### Searching crystals of four elements for a target longitudinal speed of sound

Using LAMMPS 22 Jul 2025 with Stillinger-Weber, we calculate the longitudinal speed of sound of 16 crystals of four elements, one at a time, looking for a value of 3.24 km/s within 0.08 km/s.

The following table gives the mean nearest-neighbour distance for each candidate, as found in earlier calculations.

```
candidate    structure  mean nearest-neighbour distance (Å)
Zn5CdTe5S         P3m1                               2.5814
Hg6TeSeS4         P3m1                               2.5627
Zn6CdTe5Se2        R3m                               2.5734
CdHgSeS           Pmm2                               2.5600
Zn5Cd2HgS8          Pm                               2.3749
Zn3CdSeS3          R3m                               2.3961
Zn2Cd4Se3S3       P3m1                               2.4845
Hg4TeSe2S           Pm                               2.6041
Zn2HgTeS2         P3m1                               2.4535
ZnCd3TeS3          R3m                               2.4893
Cd3HgTeSe3        P3m1                               2.6412
Cd3HgTe2S2        P3m1                               2.6004
Zn2Hg2SeS3         R3m                               2.4085
ZnCdHgTe3           Cm                               2.6991
Cd3HgTe3S           Cm                               2.6703
Hg4TeSe2S         Amm2                               2.6051
```

For crystals of four elements, previous calculations suggest that as the mean nearest-neighbour distance rises, the longitudinal speed of sound tends to fall. We choose the next candidate on that basis.

The first candidate is Cd3HgTe2S2, whose longitudinal speed of sound comes out at 3.61 km/s.

Since the value is too high, we try Cd3HgTeSe3, whose mean nearest-neighbour distance is larger at 2.6412 Å. The result is 3.56 km/s.

This is too high, so the next candidate should have a larger mean nearest-neighbour distance: ZnCdHgTe3, with 2.6991 Å. It gives 3.24 km/s.

As this falls within the tolerance, the search ends with this crystal, after three runs in total.